The aim is to find the pressure at which LiInO (C2/m) attains a lattice parameter c of 8.584 Å, to within 0.010 Å. Calculations with PET-OMat-S in UPET 0.3.1 provide the answer. Only the settings 0, 2, 4 and 8 GPa enter the calculations, so the answer must come from among them.

Starting at 0 GPa, we find 8.665 Å. The search now has a value that is too high. Because pressure usually shortens the lattice parameters, it turns to 4 GPa, and this run produces 8.513 Å. From the last two runs, a linear estimate gives about 2.1 GPa. The nearest setting we can use is 2 GPa, which yields 8.582 Å. This meets the target of 8.584 Å within the tolerance, so no further runs are needed.